**Setting the lattice parameter b of Ti2NiPdSi4 (Pm) through the choice of pressure**

Calculations with PET-OMat-S in UPET determine at which pressure the lattice parameter b of Ti2NiPdSi4 (Pm) reaches 3.6845 Å within 0.0020 Å. Runs exist for 0, 1.5, 3 and 4.5 GPa and for no other setting.

Starting at 0 GPa, the result is 3.7098 Å.
The current value is too high, and pressure usually shortens the lattice parameters. Accordingly, 1.5 GPa is tried next and yields 3.6997 Å.
Continuing in the same direction to 3 GPa gives 3.6898 Å, as the last step was not large enough.
A straight line through the last two runs reaches the target at about 3.8 GPa. The nearest available setting, 4.5 GPa, gives 3.6805 Å.
Between the neighbouring settings 3 GPa and 4.5 GPa the result passes the target of 3.6845 Å, yet neither run is within tolerance. The nearest result is 3.6805 Å, from 4.5 GPa. Interpolating linearly gives about 3.9 GPa for the target.

Below, each run is listed in the order in which it was carried out.

```
pressure (GPa)   b (Å)
0               3.7098
1.5             3.6997
3               3.6898
4.5             3.6805
```